Which strain along [100] under uniaxial stress gives Sc2Au2Se3O3 (C2) a transverse strain of 0.256 %? The tolerance is 0.050 %. Runs with PBEsol in VASP 6.6.1 settle this. Only the settings -1, -0.5, +0.5 and +1 % are available for runs.

At −1 % the result is 0.532 %.

It is known that a crystal that is stretched in one direction usually shrinks across it. The value reached so far is too high. The next run therefore uses −0.5 %. Its result is 0.263 %.

This is close enough to the target. No further runs are needed.